The question is which of 13 crystals of space group P-4m2 has a band gap of 2.9 eV, within 0.1 eV. I calculated the band gap with r2SCAN+rVV10 in VASP, one candidate at a time. The atomic positions and cells were relaxed with PBEsol first, and the calculations here were run on those structures. For each candidate, the mean atomic mass is already available:

| candidate | mean atomic mass (u) |
|---|---|
| Ni3Pt3Pb2 | 147.0 |
| HfSnO4 | 60.2 |
| Cd2TeSe | 107.8 |
| GaInP2 | 61.6 |
| Zr3HfO8 | 48.3 |
| MnFeCo2Ni4 | 57.9 |
| MnFeNi3Pt3 | 109.0 |
| ZrTiS4 | 44.6 |
| HfAlTlAs2 | 111.9 |
| AlFeCu3Pd3 | 74.1 |
| ScNbO4 | 33.6 |
| ZrTiO4 | 33.8 |
| ZrHf2NbO8 | 55.8 |

The earlier results for crystals of space group P-4m2 point to a trend: a higher mean atomic mass mostly goes along with a smaller band gap. That's what guides the choice here.

Starting with GaInP2, the calculated band gap is 1.4 eV. That's too low, so next is a crystal with a lower mean atomic mass: ZrTiO4, at 33.8 u. It gives 2.8 eV. This one meets the target of 2.9 eV, so the search ends here after two runs.